Picking from crystals that contain fluorine a crystal with the right band gap

I looked for one of 8 crystals that contain fluorine with a band gap of 2.37 eV within 0.10 eV, calculating the candidates one by one with PBEsol+DMFT in w2dynamics. The structures had already been relaxed with PBEsol before any of these calculations. The calculations assume a paramagnet at 600 K.

Here are the candidates with their mean atomic mass, which we already know:

| candidate | structure | mean atomic mass (u) |
|---|---|---|
| CaMnAsF | P4/nmm | 47.2 |
| PdSnF6 | R-3 | 42.4 |
| MnNiF6 | R-3 | 28.5 |
| BaMnAsF | P4/nmm | 71.5 |
| TiMnF6 | R-3 | 27.1 |
| Sr2Fe2Se2OF2 | I4/mmm | 55.4 |
| MnPbAsF | P4/nmm | 89.0 |
| MgMoF6 | R-3 | 29.3 |

Within crystals that contain fluorine, earlier results point to a smaller band gap for those with a higher mean atomic mass in most cases, so I used that as a guide.

1. First up was MnPbAsF, at 0.36 eV.
2. With the result too low, I turned to Sr2Fe2Se2OF2, which has a lower mean atomic mass (55.4 u), and obtained 2.31 eV.

So this is the crystal in question, and the search ended after two runs.